For SiGe3Sn2N8 (C2/m), we search for the strain along [100] under uniaxial stress that yields a volume per atom of 10.699 Å³, allowing a deviation of 0.008 Å³. Each trial is a calculation with PBEsol in Quantum ESPRESSO. In answering it, we can draw only on calculations at -0.8, 0, +0.8 and +1.6 %, the settings at which runs are possible.

The search opens with a run at 0 %, and the result is 10.749 Å³.

The result up to this point is too high. It is known that stretching a crystal usually gives it more volume, so the setting has to be shifted accordingly, and with −0.8 % the calculation gives 10.700 Å³. That is within the tolerance around the target of 10.699 Å³, which brings the search to an end.